To identify the biaxial strain in the (0001) plane giving a volume per atom of 12.423 Å³ (tolerance 0.040 Å³) for KLiTa2O6 (R3), we performed CHGNet 0.3.0 calculations in the chgnet package at several settings. Runs are available at -2.4, -1.2, 0, +1.2 and +2.4 % and at no other settings.

The first run, at -1.2 %, gives 12.666 Å³. The current value is too high. As stretching a crystal usually gives it more volume, the appropriate next setting is -2.4 %, and this yields 12.418 Å³. This meets the target within the tolerance, and the search is therefore complete. An interpolation of the results places the exact target of 12.423 Å³ at about -2.38 %.